The search is for one of 11 crystals that contain indium with a band gap of 1.42 eV, give or take 0.07 eV. Each candidate is calculated in turn with WC in SIESTA. Before these calculations, the structures had been relaxed with PBEsol.

Here is the known mean atomic mass for each candidate:

```
candidate      structure  mean atomic mass (u)
AlInP2              P3m1                  50.9
InBAsN               R3m                  53.6
LaScIn2O6          P-3m1                  51.0
InAs         zinc blende                  94.9
La2ScInO6         P2_1/c                  53.4
GaIn4Sb5            Imm2                 113.8
Nb3In              Pm-3n                  98.4
AlIn5P6            P-4m2                  65.6
YAlInN3             P3m1                  45.5
AlGa2In3Sb6         P3m1                 103.5
Al3GaIn2P6          P31m                  47.2
```

Previous results give us a rule of thumb for crystals that contain indium. When their mean atomic mass is higher, their band gap is mostly smaller, and this guides the choice. Our first calculation, for InBAsN, gives 0.00 eV. That is too low, so the next pick has a lower mean atomic mass: YAlInN3, at 45.5 u. It gives 1.50 eV. A linear estimate from the last two results points to a mean atomic mass near 45.9 u. Of those still untested, Al3GaIn2P6 is closest at 47.2 u, and it comes out at 1.44 eV. With this result, the search is over: this is the crystal we wanted, found after three runs.